The task is to find the shear strain between [001] and [110] that brings the minimum direct gap of GaSb (zinc blende) to 0.37 eV, within 0.01 eV. Calculations with r2SCAN in the unnamed code answer it. We restrict the search to 0, +1.2, +2.4 and +3.6 %, since the setup allows runs at these settings only.

At 0 %, the first calculation yields 0.41 eV. At the outermost setting the first run gives a value that is too high. The remaining candidates all lie on one side, and the next run, with +1.2 %, gives 0.37 eV. That meets the tolerance, and the search for 0.37 eV ends here.